In this section I try to find which of 12 crystals of space group R3m that contain selenium has a band gap of 0.87 eV to within 0.05 eV, calculating the band gap of one candidate after another with PBEsol in Quantum ESPRESSO 7.5. For each of the candidates, the formation energy had already been calculated previously, and the values are listed below.

| candidate | formation energy (eV/atom) |
|---|---|
| Hg5TeSe2S2 | −0.1492 |
| Cd4SnTe4Se | −0.3093 |
| Ge4Sn3Te3Se4 | −0.2499 |
| Zn3Cd3SnSe7 | −0.5073 |
| MgZn3CdSe5 | −0.7297 |
| MgCd3SeS3 | −0.7940 |
| MgHg4Te4Se | −0.2615 |
| CdHg6Te4Se3 | −0.1734 |
| Mg5TeSe2S2 | −1.1893 |
| Hg2SeS | −0.1797 |
| NaAsTeSe | −0.4364 |
| Zn3Cd2Se5 | −0.5960 |

For crystals of space group R3m that contain selenium, earlier results indicate that a higher formation energy usually goes together with a smaller band gap. This helped in deciding which candidate to try. The first calculation was done for MgCd3SeS3, and the result is 1.32 eV. The value is above the target, so the search moves to a candidate with a higher formation energy. This is Zn3Cd3SnSe7, whose formation energy is −0.5073 eV/atom, and it gives 0.52 eV. According to a straight line through the last two results, a formation energy of about −0.6327 eV/atom should meet the target. The closest of the remaining crystals is Zn3Cd2Se5, with −0.5960 eV/atom, which gives 0.65 eV. A straight line through the last two results puts the target at a formation energy of about −0.7461 eV/atom. Of the remaining candidates, MgZn3CdSe5 comes closest with −0.7297 eV/atom, and it gives 0.90 eV. This is close enough to the target of 0.87 eV, so this crystal is the one that was sought, found after four runs.